### Which pressure gives HfWSiC (R3m) the wanted mean nearest-neighbour distance

Runs with PBEsol in VASP 6.6.1 determine at which pressure the mean nearest-neighbour distance of HfWSiC (R3m) equals 2.252 Å, within 0.002 Å. For this question, the workflow performs runs at 0, 5, 10 and 20 GPa and at no intermediate setting.

At 0 GPa, the first calculation yields 2.279 Å.

The current result is too high, and pressure usually brings the atoms closer together. The next run therefore uses 10 GPa and yields 2.252 Å.

This value falls within the tolerance, and the search concludes.